Finding the thickness of a film with (110) faces at which BeCo (CsCl type) reaches a wanted density of states near the Fermi level

For BeCo (CsCl type), we ask which thickness of a film with (110) faces gives a density of states near the Fermi level of 1.263 states/eV per atom, with a tolerance of 0.010 states/eV per atom, and answer it with PBEsol runs in VASP. Runs can be performed at 3.6, 7.3, 10.9 and 14.5 Å, but not at any intermediate setting.

Starting at 10.9 Å, we obtain 1.005 states/eV per atom. The value is below the target. A second run at 3.6 Å is needed to find the direction, and gives 1.262 states/eV per atom. With 1.262 states/eV per atom at 3.6 Å, the target of 1.263 states/eV per atom is reached. In all, two runs were needed.